# Finding the pressure that gives Ca3WO6 (R-3) its desired density

At which pressure does the density of Ca3WO6 (R-3) reach 5.12 g/cm³, within 0.03 g/cm³? Calculations with PBEsol in VASP are used to answer this question. Within this study, a crystal can be computed at 0, 4, 8 and 16 GPa only.

The search begins at 0 GPa, where the result is 4.82 g/cm³. It is well established that pressure raises the density. As the current result was too low, the setting 4 GPa was the sensible next choice, and it returned 4.98 g/cm³. The two latest results, joined by a straight line, suggest about 7.5 GPa. At 8 GPa, the closest available value, the calculation gives 5.12 g/cm³. With this result inside the tolerance, the search is complete after three runs.